There are 11 crystals of two elements to choose from. We look for one with a density of 10.1 g/cm³, within 0.5 g/cm³. The density is calculated with PBEsol in GPAW 26.7.0, one candidate at a time.

For all candidates, the mean atomic mass is known in advance. It is listed below.

```
candidate  structure  mean atomic mass (u)
SnO2            Imma                 50.24
TaCo       CsCl type                119.94
NbTe2           C2/m                116.04
Co2Ag         P4/mmm                 75.25
Si2Sn           P3m1                 58.29
LiMg2          P-3m1                 18.52
Li9Al4           P-1                 13.11
In4Se        P-42_1c                107.65
Hg2Ir         P4/mmm                197.80
LaIn       CsCl type                126.86
Pb2O3           Cmcm                 92.48
```

The choice is guided by earlier results for crystals of two elements. In those, the mean atomic mass and the density mostly increase together. A higher mean atomic mass therefore points to a higher density.

The first calculation is for Li9Al4. It gives 1.3 g/cm³.

We are below the target. Next is TaCo, with a higher mean atomic mass of 119.94 u. Its result is 14.1 g/cm³.

Draw a straight line through the last two points. It meets the target at a mean atomic mass of about 86.56 u. We take Pb2O3, with 92.48 u, which gives 10.2 g/cm³.

This crystal meets the tolerance. The search ends after three runs.